Selecting among films with (0001) faces by ionisation energy

Calculations with VASP at the PBEsol level are applied to 11 films with (0001) faces, one at a time, to find a crystal whose ionisation energy is 5.95 eV within 0.10 eV.

As a starting point, the band gap of every candidate is available from earlier calculations, and these values are given in the following table.

```json
[
  {"candidate": "Cu3AuO2(0001)", "crystal structure": "R-3m", "film": "8.7 Å", "band gap (eV)": 0.26},
  {"candidate": "Li3Bi(0001)", "crystal structure": "P6_3/mmc", "film": "8.5 Å", "band gap (eV)": 0.90},
  {"candidate": "Lu2S3(0001)", "crystal structure": "R-3c", "film": "6.0 Å", "band gap (eV)": 1.64},
  {"candidate": "SiO2(0001)", "crystal structure": "P3_221", "film": "5.4 Å", "band gap (eV)": 3.51},
  {"candidate": "C(0001)", "crystal structure": "P6_3/mmc", "film": "14.6 Å, H-capped", "band gap (eV)": 2.36},
  {"candidate": "Ga2Se3(0001)", "crystal structure": "P6_122", "film": "12.8 Å", "band gap (eV)": 1.02},
  {"candidate": "MgTiO3(0001)", "crystal structure": "R-3", "film": "9.2 Å", "band gap (eV)": 3.63},
  {"candidate": "In2S3(0001)", "crystal structure": "R-3c", "film": "5.9 Å", "band gap (eV)": 1.34},
  {"candidate": "Lu2O3(0001)", "crystal structure": "P-3m1", "film": "11.3 Å", "band gap (eV)": 3.99},
  {"candidate": "La2O3(0001)", "crystal structure": "P-3m1", "film": "18.1 Å", "band gap (eV)": 3.90},
  {"candidate": "Sn(0001)", "crystal structure": "P6_3/mmc", "film": "7.5 Å, H-capped", "band gap (eV)": 0.29}
]
```

Among films with (0001) faces, earlier results indicate that a larger band gap mostly goes together with a higher ionisation energy, which served as a guide in selecting the next candidate.

Lu2O3(0001) is taken as the first candidate and yields 6.72 eV.

Because the last value is too high, MgTiO3(0001) is chosen next for its smaller band gap of 3.63 eV, yielding 5.98 eV.

This crystal is therefore the one that was sought, and the search ended there.